Finding the biaxial strain in the (0001) plane that gives CoNiSi4 (R-3m) the density we want

Our goal here is a density of 4.96 g/cm³ for CoNiSi4 (R-3m), within 0.01 g/cm³. We vary the biaxial strain in the (0001) plane and calculate each setting with PET-OMat-S in UPET 0.3.1. The runs are limited to -2, -1, 0, +1 and +2 %, and nothing in between.

The first run, at 0 %, gives 4.91 g/cm³.
Right now we are too low. Here the physics helps: stretching a crystal usually lowers its density. That points us to -1 %, which gives 4.96 g/cm³.
That is within the tolerance, so we stop here after two runs.